Reaching a chosen electron affinity in SiO2 (rutile) by adjusting thickness of a film with (100) faces

At which thickness of a film with (100) faces does the electron affinity of SiO2 (rutile) reach 3.454 eV, within 0.010 eV? To answer this, calculations with HSE06@PBE in GPAW 26.7.0 are run at several settings. It should be kept in mind that the geometries come from a prior relaxation with PBEsol. The settings available for the runs are limited to 4.2, 6.3, 8.4 and 10.5 Å.

Starting at 8.4 Å, we obtain 3.514 eV. Because the value exceeds the target and one point alone does not reveal the trend, we add a run at 4.2 Å, which yields 3.753 eV. Since the value moved away from the target, we reverse and try 10.5 Å, which gives 3.458 eV. That is within the tolerance around the target of 3.454 eV, which brings the search to an end.